Task: find which of 11 crystals that contain magnesium has a bulk modulus of 114.41 GPa within 5.00 GPa, calculating the bulk modulus with r2SCAN in the unnamed code for one candidate at a time. Earlier calculations give the formation energy of each candidate:

```
candidate,formation energy (eV/atom)
MgNb2O6 (C2/m),-2.92
Mg2ZnCdO4 (Amm2),-2.08
CaMg2Hg3O6 (C2/m),-1.75
MgHgTe2 (R3m),-0.62
Mg6TeSe5 (P3m1),-1.39
Mg2Si (antifluorite),-0.20
Mg2SiSnN4 (I-4),-0.89
Mg3Bi2 (P-3m1),-0.31
MgSb2O6 (P4_2/mnm),-1.95
LaMg2Ge2 (P-3m1),-0.57
MgIn2O4 (spinel),-2.13
```

For crystals that contain magnesium, earlier results link a higher formation energy mostly to a lower bulk modulus. The next candidate is picked accordingly.

Start with CaMg2Hg3O6: 94.83 GPa. Too low. Next is Mg2ZnCdO4, whose formation energy is lower (−2.08 eV/atom). Result: 114.94 GPa. This matches 114.41 GPa within the tolerance, so this crystal is the one looked for.